Among 9 sheets that contain indium, which one has a work function equal to 5.286 eV, to within 0.030 eV? We answer this by calculating the work function of candidates in turn, using PBE+D3(BJ) in VASP.

For each candidate the mean nearest-neighbour distance has been calculated before, and the values are listed in the table.

| candidate | form | mean nearest-neighbour distance (Å) |
|---|---|---|
| In3Te4 | single layer | 2.9373 |
| AlInTe3 | 2 layers | 2.7516 |
| InSbSe3 | 2 layers | 2.7707 |
| VInSe4 | single layer | 2.4958 |
| InSb | 4 layers | 2.9942 |
| InP | 4 layers | 2.6814 |
| InAsS4 | 2 layers | 2.4496 |
| In2Te3 | parallel, Te over In | 2.9358 |
| InSbTe3 | single layer | 2.9607 |

Earlier results for sheets that contain indium show that those with a larger mean nearest-neighbour distance mostly have a smaller work function. We use this to guide the choice.

We begin with VInSe4, and its work function is found to be 5.612 eV. That is too high, so we turn to a crystal with a larger mean nearest-neighbour distance: InP, whose mean nearest-neighbour distance is 2.6814 Å. It gives 5.613 eV. This result for InP runs against the rule of thumb, showing that other things besides the mean nearest-neighbour distance matter. The search continues. Since the value is too high, we choose InSbSe3, with a larger mean nearest-neighbour distance of 2.7707 Å, and obtain 5.363 eV. The result is above the target. The next candidate should have a larger mean nearest-neighbour distance, and In2Te3, at 2.9358 Å, gives 5.278 eV. That matches the target of 5.286 eV, so this crystal is the one sought.